**Finding the pressure that gives ZnCdSe2 (P-4m2) a chosen volume per atom**

Suppose we need the volume per atom of ZnCdSe2 (P-4m2) to be 24.137 Å³, within 0.100 Å³. We find the pressure that achieves this by calculating with PBEsol in CP2K 2026.2 at one setting after another. The calculations can only be run at the following settings: 0, 2, 4 and 6 GPa.

To start, we try 0 GPa, which gives 25.616 Å³.

The result so far is too high. Since pressure lowers the volume per atom, the next setting should lie on the side that corrects this, so we ran 4 GPa, which gave 24.108 Å³.

This result meets the target within the tolerance, so we stopped the search at this point.